This search runs through 10 crystals that contain yttrium one by one. It stops at a band gap of 0.962 eV, within 0.060 eV. All calculations use PBEsol in VASP. Earlier calculations supply the mean nearest-neighbour distance for each candidate. The table below gives them.

```
candidate	structure	mean nearest-neighbour distance (Å)
YAsO4	I4_1/amd	1.8052
GdYP2	R-3m	2.8117
YAlIn2N4	C2/m	2.2096
Y2PS	P4/mmm	2.7622
YTi2AuO6	Pmn2_1	1.9425
YIn3N4	C2/m	2.3246
LaYAl6	P-6m2	2.8482
YAuS2	P3m1	2.5545
Y3Sc2Ga3N8	Cm	2.0438
YInPb2Se5	Cmc2_1	2.7441
```

Among crystals that contain yttrium, a larger mean nearest-neighbour distance mostly goes with a smaller band gap. Earlier results show this. The choice of candidate follows it.

First up: YIn3N4, with a calculated band gap of 0.592 eV. That is too low. The next candidate has a smaller mean nearest-neighbour distance: Y3Sc2Ga3N8, at 2.0438 Å. It gives 1.393 eV. The linear estimate calls for a mean nearest-neighbour distance near 2.1949 Å. The closest remaining candidate is YAlIn2N4, with 2.2096 Å. The result is 1.001 eV. This is the crystal sought. The search ends after three runs.